Which biaxial strain in the (111) plane gives AsTe (rock salt) the wanted mean nearest-neighbour distance

The question here is which biaxial strain in the (111) plane brings the mean nearest-neighbour distance of AsTe (rock salt) to 2.9136 Å, within 0.0005 Å. I ran PBEsol in GPAW to find it. The available runs cover -1, -0.5, 0, +0.5 and +1 % and nothing in between.

Starting at 0 %, I obtain 2.9182 Å. At this point the value was too high, and it is known that stretching a crystal usually moves its atoms apart. Following that, I tried −1 %, which gave 2.9137 Å. That is close enough, so no further runs were needed.